In this example we search 13 crystals that contain zinc for one with a minimum direct gap of 3.30 eV, within 0.10 eV. Each candidate's minimum direct gap is calculated in turn with r2SCAN in VASP. Note for beginners: the structures were not relaxed with the same method. That step was done beforehand with LDA.

We can make use of the mean atomic mass, which is known for every candidate and given in this table.

| candidate | structure | mean atomic mass (u) |
|---|---|---|
| MgZnF4 | Cmmm | 28 |
| MgZn4HgS6 | R3m | 57 |
| Zn4Si3GeAs8 | P-4 | 64 |
| ZnCd2Hg3Te6 | Cm | 138 |
| ZnCdTe2 | R3m | 108 |
| ZnTe | zinc blende | 96 |
| MgZn3CdS5 | R3m | 49 |
| ZnCd2SeS2 | Cm | 72 |
| LiZnSb | P6_3mc | 65 |
| ZnPbTeSe | P3m1 | 120 |
| Mg6ZnCdSe8 | Cmmm | 60 |
| Mg3ZnSe4 | P4/mmm | 57 |
| ZnHgSe2 | R3m | 106 |

In earlier results for crystals that contain zinc, the mean atomic mass and the minimum direct gap mostly move in opposite directions, with a higher mean atomic mass going with a smaller minimum direct gap. This tells us which candidate to pick. First, ZnHgSe2: the calculation gives 0.34 eV. The result is below the target, so the next candidate should have a lower mean atomic mass. We choose MgZn3CdS5, with 49 u, and get 2.39 eV. That is too low, so we pick a crystal with a lower mean atomic mass: MgZnF4, whose mean atomic mass is 28 u. It gives 5.89 eV. It is worth pausing to see why we stop here. The guiding rule, together with what we have calculated, tells us that mean atomic mass ought to lie between 28 u and 49 u. When we check the remaining candidates, none of them does. The best result we obtained was for MgZn3CdS5, at 2.39 eV, after three runs in all.